# Crystals of space group Imma that contain zinc: search by formation energy

Target: a formation energy of -0.4217 eV/atom ± 0.0700 eV/atom, among 10 crystals of space group Imma that contain zinc. Each formation energy is calculated individually with SevenNet-l3i5 in SevenNet 0.13.0.

Known values of volume per atom from earlier calculations are collected here for all candidates.

```
candidate  volume per atom (Å³)
MgZnSiO4                  9.892
MgZnGeO4                 10.604
LaZn2                    22.754
ZnAlInO4                 11.520
MgZnPd                   16.654
ZnCdSnO4                 13.287
MgZnCu                   15.418
MgZnSnO4                 11.855
MgZnNi                   14.591
MgZnPt                   16.626
```

Earlier results for crystals of space group Imma that contain zinc show that those with a larger volume per atom mostly have a higher formation energy. This guides the choice of the next candidate.

Starting with MgZnPd, we obtain a formation energy of -0.5525 eV/atom.

The value falls short. LaZn2, with a larger volume per atom of 22.754 Å³, is tried next and gives -0.3769 eV/atom.

This is the crystal the search was looking for.